## Identifying a crystal with a prescribed maximum zone-centre phonon frequency without LO shift among crystals that contain zirconium

The goal was to identify which of 11 crystals that contain zirconium has a maximum zone-centre phonon frequency without LO shift of 496.75 cm⁻¹ to within 10.00 cm⁻¹. For this purpose, the maximum zone-centre phonon frequency without LO shift was calculated with rVV10 in the unnamed plane-wave code, one candidate after another.

Each candidate's mean atomic mass was known beforehand and is given in the table below.

<table>
<tr><th>candidate</th><th>structure</th><th>mean atomic mass (u)</th></tr>
<tr><td>ZrHf2Se4S2</td><td>Cm</td><td>92.0</td></tr>
<tr><td>ZrPt3Se4S4</td><td>P2/m</td><td>93.4</td></tr>
<tr><td>Zr2Te3Se</td><td>P3m1</td><td>107.4</td></tr>
<tr><td>Zr2SeS3</td><td>P3m1</td><td>59.6</td></tr>
<tr><td>ZrTe2</td><td>CdI2 type</td><td>115.5</td></tr>
<tr><td>SrZrSnPbO6</td><td>F-43m</td><td>60.1</td></tr>
<tr><td>ZrWTe2S2</td><td>P-6m2</td><td>99.1</td></tr>
<tr><td>ZrPtS4</td><td>C2/m</td><td>69.1</td></tr>
<tr><td>ZrSnTe4</td><td>P-3m1</td><td>120.1</td></tr>
<tr><td>ZrS3</td><td>P2_1/m</td><td>46.9</td></tr>
<tr><td>ZrSn3S8</td><td>P-3m1</td><td>58.7</td></tr>
</table>

For crystals that contain zirconium, a higher mean atomic mass has mostly been found alongside a lower maximum zone-centre phonon frequency without LO shift in earlier results, which informed the order in which candidates were examined. The first candidate, ZrPtS4, gives a maximum zone-centre phonon frequency without LO shift of 329.70 cm⁻¹. This is below the target, so we turned to a crystal with a lower mean atomic mass, namely ZrS3 (46.9 u), which gives 499.07 cm⁻¹. The crystal thus meets the target of 496.75 cm⁻¹ within the tolerance and is the one the search was aimed at.